# Search over biaxial strain in the (10-10) plane for a chosen strain normal to the plane of Si (P6_3/mmc)

At which biaxial strain in the (10-10) plane does the strain normal to the plane of Si (P6_3/mmc) come to 0.4 %, within 0.1 %? The search answers this with spline MEAM calculations in LAMMPS 22 Jul 2025. Calculations are available only at -1, -0.5, +0.5 and +1 %.

The first run is at -1 %. It gives 0.8 %. A result that is too high calls for a change of setting. The change is chosen because a crystal that is stretched in a plane usually gets thinner across it. +0.5 % is taken next. It yields -0.4 %. A straight line through the last two runs reaches the target at about -0.50 %. The nearest available setting is -0.5 %. It gives 0.4 %. The target of 0.4 % is reached within the tolerance. The search ends after three runs.